Target: a uniaxial stress of 1.337 GPa for Ge5C3 (P-43m), within 0.300 GPa. Setting to vary: strain along [001] under uniaxial stress. Each value is calculated with GFN1-xTB in tblite 0.8.0. The available settings are -2, -1, +1 and +2 %. No other values can be run.

At -1 %, the first run gives -1.373 GPa.

We try +1 % next, because the value is too low and more stretching needs more tensile stress. The run gives 1.424 GPa. That is close enough to 1.337 GPa. We stop here.